Finding the strain along [100] under uniaxial stress that gives MgSiO3 (P2_1/c) a chosen band gap

This section looks for the strain along [100] under uniaxial stress that gives MgSiO3 (P2_1/c) a band gap of 5.355 eV, allowing a tolerance of 0.010 eV. The calculations were carried out with r2SCAN in the unnamed code. All structures had first been relaxed with PBEsol, and these relaxed structures were then used for the calculations. It should be said that runs could only be carried out at 0, +1.2, +2.4 and +3.6 %, and no intermediate settings were considered.

I started at 0 %, which gives 5.551 eV.

The first run used the setting at one end of the available range, and the value it gave was too high. This meant that only the settings on one side of it were left to try, so the next run used +1.2 %, which gave 5.493 eV.

A straight line through the last two runs reaches the target at about +4.1 %. The nearest available setting is +3.6 %, which gives 5.355 eV.

The result is within the tolerance of the target, so the search finished after three runs.